### Finding a target minimum direct gap among crystals that contain zinc

Calculations in VASP with B3LYP give the minimum direct gap of one candidate at a time. The search covers 12 crystals that contain zinc. The target is 3.353 eV, within 0.080 eV. The geometry was not relaxed here. That step used PBE beforehand.

Known beforehand is the mean atomic mass of each candidate:

| candidate | mean atomic mass (u) |
|---|---|
| Zn3TeSeS (P3m1) | 72.46 |
| ZnCd3S4 (P-43m) | 66.36 |
| ZnGeN2 (Pna2_1) | 41.51 |
| ZnS (zinc blende) | 48.72 |
| Zn2GeSnO6 (R3) | 41.81 |
| MgZn4S5 (I-4m2) | 44.61 |
| Zn2TeSe (R3m) | 84.33 |
| Zn4SnS5 (I-4m2) | 54.05 |
| ZnCdTeSe (Pmm2) | 96.09 |
| ZnHgS2 (P3m1) | 82.52 |
| Zn2TeSe (P3m1) | 84.33 |
| Zn4CdTe5 (I-4m2) | 101.19 |

A rule from earlier results applies to crystals that contain zinc. Those with a higher mean atomic mass mostly have a smaller minimum direct gap. So the mean atomic mass guides the choice.

The first candidate is Zn2TeSe (P3m1). Its minimum direct gap comes out at 1.681 eV. Too low. We move to a lower mean atomic mass and pick ZnGeN2 (41.51 u). The result is 3.371 eV. It meets the tolerance. This crystal is the answer, found after two runs.